# Pressure and the volume per atom of AlIn2SbAs2 (P3m1)

The aim was to find the pressure at which the volume per atom of AlIn2SbAs2 (P3m1) reached 29.572 Å³, within 0.100 Å³. Each run was a SevenNet-0 calculation in SevenNet 0.13.0. The calculations could be set up only at the following settings: 0, 2, 4 and 6 GPa.

The starting point was 6 GPa, where the value came out as 26.775 Å³.

The last value was too low. The next setting, 4 GPa, was taken from the side indicated by the fact that pressure lowers the volume per atom, and the run gave 27.558 Å³.

A straight line through the last two runs reached the target at about −1.1 GPa. The nearest available setting was 0 GPa, which gave 29.609 Å³.

The result matched the target of 29.572 Å³ within the tolerance, and no further runs were made.